Among 17 crystals that contain germanium, which one reaches a maximum zone-centre phonon frequency without LO shift of 724.8 cm⁻¹ within 20.0 cm⁻¹? GFN1-xTB calculations in tblite test one candidate at a time. For each candidate, the mean atomic mass is already available:

```
candidate          mean atomic mass (u)
SiGe3 (R3m)                       61.49
Ge3C5 (P-43m)                     34.74
Ge5C3 (P-43m)                     49.90
Si2GeSn3 (P3m1)                   80.82
GeC (wurtzite)                    42.32
SiGe (NiAs type)                  50.36
Ge5Sn3 (P3m1)                     89.91
TaSi3Ge4 (P-43m)                  69.47
Si3Ge5Sn2 (Imm2)                  68.48
Si4Ge7Sn (Cm)                     61.62
Si4Ge2SnC3 (P3m1)                 41.23
Si4GeSn (P3m1)                    50.61
Si5Ge4PbC2 (Cm)                   55.18
Ge7Sn5 (P3)                       91.83
Ge7Sn3 (R3m)                      86.45
Si4GeSn3 (Cm)                     67.64
SiGe2Sn3 (P3m1)                   88.25
```

Earlier results for crystals that contain germanium show that those with a higher mean atomic mass mostly have a lower maximum zone-centre phonon frequency without LO shift. This guides the choice among the candidates.

The search starts with Ge7Sn3, which gives 243.8 cm⁻¹. The result is too low. A crystal with a lower mean atomic mass follows, Si4Ge2SnC3 at 41.23 u, and gives 715.2 cm⁻¹. Its result meets the target of 724.8 cm⁻¹ within the tolerance, and the search among the crystals ends.